Using VASP 6.6.1 with PBEsol, we search for the strain along the line at right angles to a shortest lattice vector under uniaxial stress at which the ionisation energy of ZrHfBr2N2 (single layer) equals 6.205 eV to within 0.005 eV. For this question, results are available only for 0, +1.5, +3 and +6 %.

A first run at 0 % gives a value of 6.193 eV.

Since the first run sat at an extreme setting and gave too low a value, only one direction is left to search. The next run used +1.5 %. It gave 6.216 eV.

The search ends without a matching setting. The settings 0 % and +1.5 % are neighbours, and the target of 6.205 eV lies between their results, but neither result falls within the tolerance. The closer of the two is +1.5 %, with 6.216 eV. A straight line between the two results would reach the target at about +0.8 %.